**Finding the biaxial strain in the (001) plane at which AlN (zinc blende) has the desired density**

The aim is to find the biaxial strain in the (001) plane at which the density of AlN (zinc blende) comes to 3.30 g/cm³, within 0.01 g/cm³. Calculations with PBEsol in the unnamed plane-wave code are used for this. Calculations are possible at -1.6, -0.8, 0, +0.8 and +1.6 % and at no other settings.

The search begins at 0 %, with a result of 3.25 g/cm³. The value obtained is too low. Physically, stretching a crystal usually lowers its density. The search accordingly proceeds to -1.6 %, with a result of 3.30 g/cm³. Since this is within the tolerance, the search is closed, having taken two runs in total.